## Search for a target net spin moment per atom among crystals that contain iron

Which of 12 crystals that contain iron has a net spin moment per atom of 1.645 μB, within 0.070 μB? The net spin moment per atom is calculated for one candidate at a time with PBE in CP2K. Structures had previously been relaxed with PBEsol.

Earlier calculations give the following densities of states near the Fermi level for the candidates.

| candidate | structure | DOS within 0.2 eV of the Fermi level (states/eV per atom) |
|---|---|---|
| Fe3Pt | R-3m | 0.8 |
| FeNi | C2/m | 0.9 |
| Fe3CoB2 | Fmm2 | 0.7 |
| FeNi3B4 | Cm | 0.4 |
| Fe3Ni | Cu3Au type | 1.3 |
| MnFeCo | I4mm | 1.1 |
| MnFeNi5Pt | Pmm2 | 0.7 |
| FeCo | R-3m | 1.0 |
| Fe2Co4AgSi | R-3m | 0.5 |
| MnFeGe4 | I422 | 0.5 |
| FePt | R-3m | 0.7 |
| YZrFe4 | F-43m | 0.6 |

Earlier results for crystals that contain iron show that those with a higher density of states near the Fermi level mostly have a larger net spin moment per atom, which guides the choice of candidates. The first candidate, MnFeNi5Pt, gives a net spin moment per atom of 1.241 μB. To raise the result, FeNi, with a higher density of states near the Fermi level of 0.9 states/eV per atom, is calculated next: 1.623 μB. This crystal is therefore the one sought, and the search ends.